**Finding the shear strain between [100] and [001] that gives NbSi2 (I4/mmm) a chosen mean nearest-neighbour distance**

The shear strain between [100] and [001] is varied until the mean nearest-neighbour distance of NbSi2 (I4/mmm), calculated with vdW-DF-cx in SIESTA, lies within 0.0030 Å of 2.6849 Å. The choice is limited to 0, +2.25, +4.5 and +6.75 %, since runs are possible only there.

At +6.75 %, the first run gives 2.6170 Å. Too low at the end of the range: the first run leaves only one side to search. Running +4.5 % next gives 2.6399 Å.

The last two runs, joined by a straight line, point to about +0.1 %. At 0 %, the nearest available setting, the value is 2.6853 Å. The target is reached at 0 %, where the value is 2.6853 Å.